# Picking a crystal from films with (001) faces by its surface energy

Target: a surface energy of 0.8 J/m², with a tolerance of 0.1 J/m². Candidates: 9 films with (001) faces. Each is calculated in turn with optB88-vdW in CP2K 2026.2. From earlier calculations, the mean nearest-neighbour distance of each candidate is already known:

| candidate | crystal structure | film | mean nearest-neighbour distance (Å) |
|---|---|---|---|
| PbSe(001) | rock salt | 9.3 Å | 3.049 |
| HfO2(001) | P2_1/c | 10.3 Å | 2.005 |
| RuO2(001) | rutile | 7.7 Å | 1.904 |
| TiGe2(001) | Fddd | 10.9 Å | 2.622 |
| CsI3(001) | Pnma | 10.1 Å | 3.199 |
| ZrTiO4(001) | P2_12_12 | 11.4 Å | 1.958 |
| TaC(001) | rock salt | 9.0 Å | 2.137 |
| TlBr(001) | rock salt | 13.5 Å | 3.223 |
| PdSi(001) | Pnma | 9.1 Å | 2.445 |

The choice is guided by earlier results for films with (001) faces, where a larger mean nearest-neighbour distance mostly went along with a lower surface energy.

The calculation for TaC(001), our first candidate, gives a surface energy of 1.9 J/m².

The value is above the target. A larger mean nearest-neighbour distance is therefore sought, and PbSe(001) (3.049 Å) is calculated next, giving 0.4 J/m².

Because the result is too low, TiGe2(001) is calculated next. Its mean nearest-neighbour distance of 2.622 Å is smaller, and it yields 1.6 J/m².

The search ends here without a match. Going by the results so far and the rule that guided the search, the crystal we want should have a mean nearest-neighbour distance between 2.622 Å and 3.049 Å, but none of the untried candidates falls in that range. The closest result came from PbSe(001), at 0.4 J/m².